# A crystal with the wanted effective hole mass among crystals of space group Cm that contain tellurium

I looked for an effective hole mass of 0.174 mₑ, within 0.020 mₑ, among 9 crystals of space group Cm that contain tellurium. Each candidate was calculated in turn, using PBEsol in VASP 6.6.1.

Here is the minimum direct gap of each candidate from earlier calculations.

\begin{tabular}{lr}
\hline
candidate & minimum direct gap (eV) \\
\hline
MgZnCd3Te5 & 1.01 \\
Mg2ZnHg2Te5 & 0.67 \\
Cd5Te3Se2 & 0.45 \\
Sc2Pb2Te5 & 0.95 \\
Mg3CdTe4 & 1.76 \\
HgPb5Te5S & 0.87 \\
Mg3PbTe2Se2 & 2.05 \\
Na2HgSiTeSe3 & 0.91 \\
Zn5HgTe5S & 0.46 \\
\hline
\end{tabular}

Earlier results help here. For crystals of space group Cm that contain tellurium, those with a larger minimum direct gap mostly show a larger effective hole mass. So the minimum direct gap guides the search.

First up was Na2HgSiTeSe3. The result was 0.809 mₑ. The value was too high, so the next candidate needed a smaller minimum direct gap. Cd5Te3Se2 has 0.45 eV. Its result was 0.129 mₑ. A straight line through the two latest results hits the target at a minimum direct gap of about 0.48 eV. The best match left is Zn5HgTe5S, at 0.46 eV, and it gave 0.171 mₑ. This one fits, so I stopped here.